At which biaxial strain in the (001) plane does the density of GaB2N3 (Imm2) come to 4.88 g/cm³, within 0.01 g/cm³? We answer this with calculations using PET-OMAD-S in UPET. Runs are possible only at -1.6, -0.8, 0, +0.8 and +1.6 %, and the search therefore stays within this set.

Starting at 0 %, we find 4.99 g/cm³. The current value is too high. Since stretching a crystal usually lowers its density, the search moves to +1.6 %, which gives 4.88 g/cm³. That meets the tolerance, so no further run is needed.